**A target formation energy among crystals of space group Cm**

Which of 13 crystals of space group Cm has a formation energy of -0.33 eV/atom, within 0.05 eV/atom? We calculated the formation energy for one candidate at a time with PBEsol in Quantum ESPRESSO. The candidates with their known mean atomic mass:

```
candidate	mean atomic mass (u)
Sc3AlIn2N6	40
AlGaIn2Sb2As2	90
Zn2CdHgTe4	119
Mg2GeSe2O2	44
In3AuSn	132
Ga3In3Sb2P4	77
HfSiC2	58
LiInMoO4	40
Cu6SeS5	52
Cd5PbTeSe2S3	96
AlGa3In2As6	76
Ge6Te2Se3S	80
Al5Co4Au	57
```

Going by earlier results for crystals of space group Cm, candidates with a higher mean atomic mass should mostly have a higher formation energy, so the choice is made on that basis.

1. First up is AlGa3In2As6: its formation energy comes out at -0.27 eV/atom.
2. That is too high, so next is a crystal with a lower mean atomic mass: HfSiC2, at 58 u. It gives -0.07 eV/atom.
3. For HfSiC2 the value went the wrong way despite the rule of thumb, which shows that the mean atomic mass does not decide everything. We carried on. As the value is too high, the search moved to a lower mean atomic mass, taking Mg2GeSe2O2 (44 u). The outcome was -1.43 eV/atom.
4. A linear estimate from the last two points suggests a mean atomic mass near 55 u. The closest remaining candidate is Al5Co4Au, at 57 u, giving -0.33 eV/atom.

This is the crystal sought, so the search ends here.